Among 9 sheets that contain hafnium, which one has a work function of 5.535 eV (within 0.060 eV)? We compute candidates singly with PBE in GPAW 26.7.0.

Earlier calculations give the mean nearest-neighbour distance of each candidate, as the following table lists.

| candidate | mean nearest-neighbour distance (Å) |
|---|---|
| HfWS4 | 2.46 |
| ZrHfBi2Br2 | 2.85 |
| HfWTe4 | 2.79 |
| HfWSe4 | 2.59 |
| HfTaTe4 | 2.83 |
| ZrHfVSe6 | 2.61 |
| ZrHfTa2Se8 | 2.63 |
| HfBiCl | 2.80 |
| ZrHf2SnSe8 | 2.70 |

Earlier results on sheets that contain hafnium guide the search. In that group, crystals whose mean nearest-neighbour distance is larger mostly have a smaller work function. The first candidate is HfTaTe4, and its work function comes out as 4.453 eV. The result falls short of the target. Next comes ZrHfTa2Se8, whose mean nearest-neighbour distance is smaller at 2.63 Å, and it yields 4.856 eV. Since the value is too low, we choose HfWS4, with a smaller mean nearest-neighbour distance of 2.46 Å, and obtain 6.024 eV. That is too high, so we take a crystal with a larger mean nearest-neighbour distance: HfWSe4, with 2.59 Å. It gives 5.529 eV. The result satisfies the target 5.535 eV, so the search ends here. It takes four runs.